The following question is considered: at which share of Hf replaced by Zr is a density of 9.17 g/cm³ obtained for HfO2 (P4_2/nmc), within 0.20 g/cm³? It is answered by calculations with SevenNet-0 in SevenNet. The settings open to calculation are restricted to 0, 25, 50 and 75 %.

The starting point is 50 %, for which 8.01 g/cm³ is found.

The value obtained is too low. To establish which way to go, a further run is carried out at 25 %, which yields 9.16 g/cm³.

The deviation from the target of 9.17 g/cm³ is within the tolerance, so the search stops here, after two runs in all.